To find out which biaxial strain in the (001) plane brought the strain normal to the plane of Ta2WMo2 (I4mm) to 1.26 % (within 0.10 %), I did a series of calculations in CP2K 2026.2 with PBE. Runs were possible at -1.5, -0.75, +0.75 and +1.5 % and at no other settings.

The first run, at +1.5 %, gave -1.08 %. The result so far was too low, and a crystal that is stretched in a plane usually gets thinner across it. That pointed to -0.75 % as the next setting, which gave 0.58 %. The last two runs, joined by a straight line, pointed to about -1.67 %. The closest setting I could use was -1.5 %, and it gave 1.22 %. That matched the target of 1.26 % within the tolerance, so I stopped.